**Exercise: screening crystals that contain yttrium for a chosen phonon-limited electron mobility at 300 K**

I look among 8 crystals that contain yttrium for one with a phonon-limited electron mobility at 300 K of 206 cm²/(V s), within 10 cm²/(V s). Each candidate is calculated separately with r2SCAN in VASP. For the mobility, the bands were fitted to HSE06 in VASP, and the electron–phonon couplings come from a GGA in Quantum ESPRESSO. Before starting, I list the effective electron mass of the candidates, which earlier calculations have already provided.

| candidate | structure | electron mass (mₑ) |
|---|---|---|
| YScIn2N4 | R3m | 0.4 |
| YSc2InN4 | Cmmm | 0.3 |
| YSc2InN4 | P4mm | 0.3 |
| Y2AlInN4 | P3m1 | 0.2 |
| YScIn2N4 | Cm | 0.2 |
| YAgS2 | P3m1 | 0.9 |
| YSc2InN4 | Cm | 0.4 |
| YSc2InN4 | P2/m | 0.3 |

Earlier results for crystals that contain yttrium show that those with a larger effective electron mass mostly have a lower phonon-limited electron mobility at 300 K. I use this to choose the next candidate.

For Y2AlInN4, the first candidate, I get a phonon-limited electron mobility at 300 K of 473 cm²/(V s). The result is above the target. I therefore choose YScIn2N4 (R3m), with a larger effective electron mass of 0.4 mₑ, and get 202 cm²/(V s). That fits 206 cm²/(V s) within the tolerance, and the search ends after two runs.